This entry documents a search for the share of As replaced by Sb at which Al5GaAs5P (Pm) attains a lattice parameter b of 4.0826 Å (tolerance 0.0200 Å), using PET-OMat-S in UPET 0.3.1. Results exist for the settings 0, 40, 60, 80 and 100 % only. Intermediate settings were not computed.

Starting at 80 %, the value obtained is 4.2543 Å.
This is above the target. Since one run does not show which direction to take, a second run is made at 100 %, giving 4.3169 Å.
From the last two points, a linear estimate puts the target at roughly 25 %. The nearest setting is 40 %, where the result is 4.1446 Å.
A linear estimate from the last two results places the target near 18 %. The closest setting, 0 %, gives 4.0282 Å.
The search ends without a match. Settings 0 % and 40 % are neighbours, and their results bracket 4.0826 Å, yet both fall outside the tolerance. Linear interpolation places the target at roughly 19 %. The nearest result is that of 0 %, namely 4.0282 Å.